**Finding a crystal with a chosen band gap among crystals of space group Pnnm**

The question here is which of 10 crystals of space group Pnnm has a band gap of 0.75 eV, within 0.05 eV. The band gap is calculated one candidate at a time with r2SCAN+rVV10 in VASP. Previous calculations have established the mean nearest-neighbour distance of each candidate. These values are collected here.

| candidate | mean nearest-neighbour distance (Å) |
|---|---|
| RuSb2 | 2.635 |
| Mg2C3 | 1.669 |
| RuAs2 | 2.450 |
| WSb2 | 2.755 |
| FeS2 | 2.209 |
| NiAs2 | 2.340 |
| RuSe2 | 2.455 |
| RuP2 | 2.269 |
| FeSe2 | 2.353 |
| FeTe2 | 2.543 |

For crystals of space group Pnnm, previous results indicate that the band gap is mostly smaller where the mean nearest-neighbour distance is larger. This trend is used to choose candidates.

A first calculation, for WSb2, yields 0.00 eV. The result lies below the target. We therefore move to a smaller mean nearest-neighbour distance and calculate FeSe2 (2.353 Å), which yields 0.75 eV. The search is complete after two runs, with this crystal as the result.